# Searching crystals of space group R3m for a target band gap

Using TPSS in VASP, we calculated the band gap for one candidate at a time in order to find which of 12 crystals of space group R3m reaches 2.677 eV within 0.080 eV.

Values of volume per atom for each candidate, taken from earlier calculations, are listed below.

```json
[
  {"candidate": "SiC", "volume per atom (Å³)": 10.4},
  {"candidate": "GeC", "volume per atom (Å³)": 12.4},
  {"candidate": "ZnHgTeSe", "volume per atom (Å³)": 29.5},
  {"candidate": "ScAlO3", "volume per atom (Å³)": 10.1},
  {"candidate": "BaTiO3", "volume per atom (Å³)": 12.9},
  {"candidate": "Al3InSb3N", "volume per atom (Å³)": 24.7},
  {"candidate": "YInN2", "volume per atom (Å³)": 17.2},
  {"candidate": "AlBP2", "volume per atom (Å³)": 16.1},
  {"candidate": "SnC", "volume per atom (Å³)": 16.4},
  {"candidate": "Tl3AsO3", "volume per atom (Å³)": 21.3},
  {"candidate": "InBN2", "volume per atom (Å³)": 10.7},
  {"candidate": "ZnCd4Se5", "volume per atom (Å³)": 28.3}
]
```

For crystals of space group R3m, previous calculations indicate that those with a larger volume per atom mostly have a smaller band gap, and the next candidate was chosen on this basis. The first candidate, InBN2, gave a band gap of 0.653 eV. With the result below the target, the search moved to ScAlO3, whose volume per atom is smaller at 10.1 Å³, and obtained 2.699 eV. This crystal thus satisfies the target of 2.677 eV and concludes the search.